Which share of Ta replaced by Nb brings the lattice parameter c of TaN (WC type) to 2.8985 Å, give or take 0.0010 Å? The answer comes from PBE calculations in GPAW. At present, the runs are limited to 0, 33.3, 66.7 and 100 %.

The first run, at 66.7 %, gives 2.8838 Å.

The value is below the target. With only one run, the direction is not yet known, so 100 % is tried next and gives 2.8757 Å.

A straight line through the last two runs reaches the target at about 6 %. The nearest available setting is 0 %, which gives 2.8991 Å.

Since this lies within the tolerance of the target, no further runs are needed.